Search over biaxial strain in the (0001) plane for a target density of GaIn3O6 (R3)

Runs with PBE in VASP were carried out on GaIn3O6 (R3) to find the biaxial strain in the (0001) plane that gives a density of 7.005 g/cm³, within 0.020 g/cm³. The choice of setting is confined to -3, -2, -1 and 0 %, as runs cannot be performed anywhere else.

A first run was made at -2 %, giving 6.975 g/cm³. It is known that stretching a crystal usually lowers its density. As the current value is too low, -3 % is chosen for the next run, and a value of 7.050 g/cm³ is obtained. Neither -3 % nor -2 % gives a result within the tolerance, although the target of 7.005 g/cm³ lies between their results and no setting exists between them. The setting -2 % comes closest, with 6.975 g/cm³. A linear estimate puts the target at about -2.4 %.